Crystals of space group Pm-3m screened by electronic permittivity

Starting from 13 crystals of space group Pm-3m, candidates were calculated one by one with PBE in VASP 6.6.1 to find one with an electronic permittivity of 2.769, within 0.100. The band gap of each candidate was known from earlier calculations and is listed below.

| candidate | band gap (eV) |
|---|---|
| CeHf3O8 | 2.0 |
| Ba4SeS3 | 2.2 |
| Sr3CaF8 | 6.7 |
| Li4ICl3 | 5.3 |
| Ba4SeO3 | 1.9 |
| Na8SO3 | 1.7 |
| Ca3PI3 | 1.3 |
| Na4BrCl3 | 4.7 |
| K3TlCl4 | 3.5 |
| MgZn3O4 | 1.0 |
| Li8Se3O | 2.4 |
| Rb8Se3S | 1.8 |
| RbNa3H4 | 2.6 |

For crystals of space group Pm-3m, earlier results indicated that the electronic permittivity is mostly lower where the band gap is larger. This was used to pick candidates. The search started from Rb8Se3S, which gave 3.300. Since the value was too high, Li8Se3O was calculated next, as its band gap of 2.4 eV was larger. The result was 4.221. Against expectation from the band gap, the result for Li8Se3O moved away from the target. The search continued with other candidates. Being too high, this pointed to a crystal with a larger band gap. The choice was Na4BrCl3, with 4.7 eV, and it gave 2.569. To raise the value, a smaller band gap was needed. K3TlCl4, with a band gap of 3.5 eV, came next and gave 2.783. The value was within the tolerance, so this crystal was taken as the result of the search.